The goal is a band gap of 1.983 eV for W3Se2S4 (single layer), with a tolerance of 0.040 eV. We vary the biaxial strain in its plane and calculate each case with r2SCAN in VASP. The available settings are limited to -1.2, 0, +1.2 and +2.4 %. Other settings cannot be computed.

At 0 %, the starting point, the value comes out as 1.839 eV.

The result is too low, but one point alone does not show the direction. A second run at +1.2 % gives 1.544 eV.

The last step went the wrong way. The next run is on the other side, at -1.2 %, and gives 2.010 eV.

That is close enough to 1.983 eV, and we can stop here.

If we interpolate between the runs, 1.983 eV is reached exactly at roughly -1.01 %.